Goal: find, among 12 crystals that contain magnesium, a crystal whose shear modulus is 12.3 GPa give or take 1.0 GPa. Method: MACE-MPA-0, code: MACE 0.3.16, one crystal per run.

For each candidate, the formation energy is known from earlier calculations and is given in the following table.

<table>
<tr><th>candidate</th><th>structure</th><th>formation energy (eV/atom)</th></tr>
<tr><td>MgTe</td><td>zinc blende</td><td>−0.90</td></tr>
<tr><td>Mg6TeSe4S</td><td>P3m1</td><td>−1.21</td></tr>
<tr><td>MgTaO3</td><td>cubic perovskite</td><td>−2.39</td></tr>
<tr><td>Mg2ZnHgO4</td><td>Imm2</td><td>−1.75</td></tr>
<tr><td>Mg4CdTe5</td><td>R3m</td><td>−0.82</td></tr>
<tr><td>MgZnCdO3</td><td>P1</td><td>−1.80</td></tr>
<tr><td>Mg2ZnCd3O6</td><td>Cm</td><td>−1.74</td></tr>
<tr><td>MgHgC2O6</td><td>R-3</td><td>−1.66</td></tr>
<tr><td>Li2MgPb</td><td>P6_3/mmc</td><td>−0.21</td></tr>
<tr><td>MgCd3Se2S2</td><td>P-42m</td><td>−0.81</td></tr>
<tr><td>Mg7Mn</td><td>Fm-3m</td><td>0.10</td></tr>
<tr><td>MgZr2As3Cl</td><td>P4/mmm</td><td>−0.93</td></tr>
</table>

Among crystals that contain magnesium, a higher formation energy mostly goes with a lower shear modulus, according to earlier results. This tells us where to look first. The first candidate is MgHgC2O6. Its shear modulus comes out as 26.8 GPa. That is too high, so next we take a crystal with a higher formation energy: MgTe, whose formation energy is −0.90 eV/atom. It gives 11.6 GPa. This is close enough to the target of 12.3 GPa, and the search ends with this crystal after two runs.